Out of 13 crystals that contain yttrium, which one has a band gap of 4.87 eV (within 0.20 eV)? To find out, we calculated the band gap for the candidates one after the other, using PBEsol in GPAW 26.7.0. Earlier calculations give us the formation energy of each candidate, listed in the following table.

| candidate | formation energy (eV/atom) |
|---|---|
| YSc (WC type) | 0.05 |
| LuYSiGeO7 (P1) | -2.94 |
| YB2C2 (P4/mbm) | -0.51 |
| YGaTl2Se4 (P2/m) | -0.84 |
| Y2HfTiO7 (Cm) | -3.45 |
| YClO (P4/nmm) | -3.21 |
| YFe5 (P6/mmm) | -0.06 |
| YNiBi (half-Heusler) | -0.75 |
| NaYSn2O6 (P4/mmm) | -2.09 |
| YBi3Se4 (Pm-3m) | -0.51 |
| YAlIn2N4 (I-4m2) | -0.56 |
| Y3SiGeF (P-4m2) | -1.22 |
| YSc6InN8 (C2/m) | -1.73 |

Among crystals that contain yttrium, earlier results show that a smaller band gap is mostly found where the formation energy is higher. This guided our choice.

1. First we calculated YFe5: 0.00 eV.
2. That falls short of the target. Moving to a lower formation energy, we tried YClO at -3.21 eV/atom, which gives 4.87 eV.

Since this is within the tolerance of the target, we can stop here.